At which strain along [0001] under uniaxial stress does the band gap of GaInCu2O4 (P-6m2) come to 0.250 eV, within 0.006 eV? We determine this with PBEsol in VASP. We use crystal structures that were relaxed beforehand with PBE. The available settings are -0.75, 0, +0.75 and +1.5 %, and no others.

We start at +1.5 % and obtain 0.214 eV. A first result below the target at the outermost setting leaves only one direction open. The search therefore turns to 0 % and finds 0.290 eV. A linear estimate from the last two runs places the target near +0.79 %. We run at +0.75 %, the closest setting available, and obtain 0.252 eV. This lies within the tolerance of the target, so the search ends.